Question: at which biaxial strain in its plane does the electron affinity of GaInSeS (single layer) reach 4.2 eV, within 0.1 eV? Calculations with PBEsol in GPAW answer it. Only the settings -1.5, -0.75, 0 and +0.75 % are available for runs.

The search starts at −0.75 %, which gives 4.4 eV. The value is above the target, but one run cannot show the direction. At −1.5 % the result is 4.2 eV. This matches the target of 4.2 eV within the tolerance, so the search ends after two runs.